## Bulk modulus among crystals of space group Cmmm that contain silver

Among 10 crystals of space group Cmmm that contain silver, one with a bulk modulus of 133.8 GPa, within 4.0 GPa, was sought. Candidates were calculated one after another with MACE-MPA-0, using MACE. Values of formation energy from earlier calculations were available for all candidates and are given below.

| candidate | formation energy (eV/atom) |
|---|---|
| Na6AgAuO4 | -1.16 |
| Zn4Ni3Ag | -0.18 |
| AgRu3 | 0.53 |
| CoCu2Ag | 0.26 |
| Ni3Ag | 0.25 |
| In3Ni2Ag | -0.10 |
| LiTa2AgS6 | -0.62 |
| TaAg | 0.36 |
| AgMo | 0.50 |
| Al8Ni6CuAg | -0.51 |

In earlier results for crystals of space group Cmmm that contain silver, those with a higher formation energy tended to have a higher bulk modulus. Candidates were chosen with this in mind.

The search began with LiTa2AgS6, which gave 78.8 GPa.

A candidate with a higher formation energy was needed because the result was too low. In3Ni2Ag, with -0.10 eV/atom, gave 79.6 GPa.

Since the value fell short of the target, the next candidate was TaAg, with a higher formation energy of 0.36 eV/atom. Its result was 132.8 GPa.

The crystal therefore met the requirement, and the search stopped here.